At which share of Se replaced by Te does the lattice parameter b of Sn4Se3S5 (Cm) reach 7.68 Å, within 0.03 Å? This section answers the question with PBEsol calculations in VASP 6.6.1. You may choose only among 0, 33.3, 66.7 and 100 %, since no other settings can be run.

At 100 %, the first run gives a value of 8.07 Å.
The first run was made at an extreme setting, and the result was above the target. This leaves settings on one side only. We therefore try 66.7 % next and obtain 7.84 Å.
A linear estimate from the last two runs puts the target near 44 %. The nearest setting we can use is 33.3 %. It gives 7.69 Å.
With this result close enough to 7.68 Å, the search ends after three runs.